Fermi velocity of CrC (WC type) as a function of biaxial strain in the (0001) plane

To find the biaxial strain in the (0001) plane that gives CrC (WC type) a Fermi velocity of 3.99 ×10⁵ m/s (within 0.02 ×10⁵ m/s), we ran a series of PBEsol calculations in Elk 10.4.9. For this question, the choice is limited to -3, -2, -1 and 0 %, since those are the only settings at which runs are possible.

Run 1 is at -3 % and yields 4.18 ×10⁵ m/s.

Starting from an extreme setting, the first result was too high. Settings on that side are exhausted by definition, so we move inward to -1 %. The result there is 3.98 ×10⁵ m/s. This falls inside the tolerance, so no further runs are needed. In total the search took two runs.